**Search over pressure for the lattice parameter a of Cs2Zn3SeN2 (P6/mmm)**

The question was at which pressure the lattice parameter a of Cs2Zn3SeN2 (P6/mmm) reached 6.20 Å, within 0.01 Å. It was answered with PBE calculations in VASP 6.6.1. Runs were available for 0, 1.5, 3 and 4.5 GPa, and only for these.

A first run was made at 1.5 GPa. It gave 6.28 Å.

It is known that pressure usually shortens the lattice parameters. With the value too high, 3 GPa was chosen next and gave 6.24 Å.

Taking a straight line through the previous two runs, the target lay at about 4.5 GPa. 4.5 GPa was the nearest setting available and gave 6.20 Å.

Since this met the target within the tolerance, the search was complete after three runs.

All runs are collected in the table below, in the sequence in which they were performed.

\begin{tabular}{lr}
\hline
pressure (GPa) & a (Å) \\
\hline
1.5 & 6.28 \\
3 & 6.24 \\
4.5 & 6.20 \\
\hline
\end{tabular}